# Finding the biaxial strain in the (0001) plane at which AlN (wurtzite) reaches a target density

Calculations with PET-OMAD-S in UPET 0.3.1 were used to determine the biaxial strain in the (0001) plane at which AlN (wurtzite) attains a density of 3.145 g/cm³, within 0.008 g/cm³. Within this study, runs can be made at -1.2, 0, +1.2 and +2.4 % and at no other setting.

Our initial setting of +1.2 % gives 3.198 g/cm³.

At this stage the result was too high. It is known that stretching a crystal usually lowers its density, so +2.4 % was chosen next, giving 3.150 g/cm³. No further settings were tried, as this value falls within the tolerance. The search thus required two runs.